# AuTe2I (Pmma): reaching a target mean nearest-neighbour distance by varying the strain along [010] under uniaxial stress

We want to find the strain along [010] under uniaxial stress at which the mean nearest-neighbour distance of AuTe2I (Pmma) reaches 2.9061 Å, within 0.0006 Å. To answer this, we run PET-OMat-S calculations in UPET. For this question, results are available only for -2.4, -1.6, -0.8 and 0 %.

At 0 %, the first calculation yields 2.9171 Å. We know that stretching a crystal usually moves its atoms apart. With the current value too high, this points to -0.8 % as the next setting, and the run there gives 2.9132 Å. A straight line through the last two runs reaches the target at about -2.26 %. The nearest setting available is -2.4 %, which gives 2.9060 Å. Since this falls within the tolerance, the search ends after three runs.